To find a minimum direct gap of 3.3 eV, within 0.1 eV, among 13 crystals that contain rubidium, we evaluate the candidates one at a time with HSE06 in VASP. Before these calculations, the crystal structures had been relaxed with r2SCAN.

For every candidate, the mean atomic mass is available beforehand and appears in the table below.

| candidate | structure | mean atomic mass (u) |
|---|---|---|
| CsRbAgBiCl6 | F-43m | 74.79 |
| Rb2NbSbO6 | Fm-3m | 48.16 |
| Rb2Mg2SbP | P4mm | 62.05 |
| Rb2NaRhF6 | Fm-3m | 41.08 |
| Rb2TiCl6 | Fm-3m | 47.94 |
| Rb2Cu2TeSe | P4mm | 84.10 |
| CsRbAgSbCl6 | F-43m | 66.07 |
| Rb2SnCl6 | Fm-3m | 55.82 |
| Rb2PtC2 | P-3m1 | 78.01 |
| Rb3AuGe4 | Pmmn | 92.99 |
| CsRbAgAsCl6 | F-43m | 61.39 |
| Rb2SiF6 | Fm-3m | 34.78 |
| Rb2InAgF6 | Fm-3m | 50.76 |

The search draws on a trend among crystals that contain rubidium: in earlier results, those with a higher mean atomic mass mostly show a smaller minimum direct gap.

1. The search starts with Rb2SnCl6, whose minimum direct gap comes out at 3.9 eV.
2. That is too high, so the next candidate has a higher mean atomic mass: CsRbAgAsCl6, at 61.39 u. It gives 3.2 eV.

This meets the target of 3.3 eV, so this crystal is the one sought.